For HfZn3Ga3 (R-3m), the biaxial strain in the (0001) plane is sought at which the density equals 7.719 g/cm³, within 0.009 g/cm³. Calculations with HSE06, carried out in the unnamed code, provide the answer. The available settings are restricted to -1.5, -1, -0.5 and 0 %, and no intermediate values can be computed.

At 0 %, the starting point, the result is 7.599 g/cm³. The value obtained so far is too low. Since stretching a crystal usually lowers its density, the next run is made at -0.5 %, which gives 7.660 g/cm³. Drawing a straight line through the two most recent results, one expects the target at roughly -0.98 %. At -1 %, the nearest setting to this, the value is 7.721 g/cm³. It agrees with the target of 7.719 g/cm³ within the tolerance, which concludes the search.